Our goal was a lattice parameter a of 4.3833 Å, within 0.0030 Å, for HgPbSe2 (P-6m2). The question was which pressure gave this, and we found out by calculation with optB88-vdW in CP2K. We restricted ourselves to 0, 0.5, 1 and 2 GPa, because no calculations could be carried out at any other setting.

We started at 1 GPa and got 4.3513 Å. At this point the value was too low. We knew that pressure usually shortens the lattice parameters, so we chose 0.5 GPa as the next setting, on the side that this pointed to. It gave 4.3683 Å. Using a linear estimate from the last two runs, we expected the target at about 0.06 GPa. The run at 0 GPa, the nearest available setting, gave 4.3850 Å. This was within the tolerance, so the search stopped here.